We look for the strain along [1-100] under uniaxial stress at which the volume per atom of GeSnSe2 (R-3m) reaches 25.374 Å³, within 0.010 Å³, and answer this with PBE calculations in VASP. At present the workflow accepts just the settings -0.75, 0, +0.75 and +1.5 %.

The first result is 25.203 Å³, at 0 %. The current value is too low, and stretching a crystal usually gives it more volume. The next run therefore uses +0.75 % and returns 25.287 Å³.

By a linear estimate, the target lies at about +1.53 %. The run at +1.5 %, the nearest available setting, gives 25.374 Å³. The value is close enough to 25.374 Å³, so no further runs follow.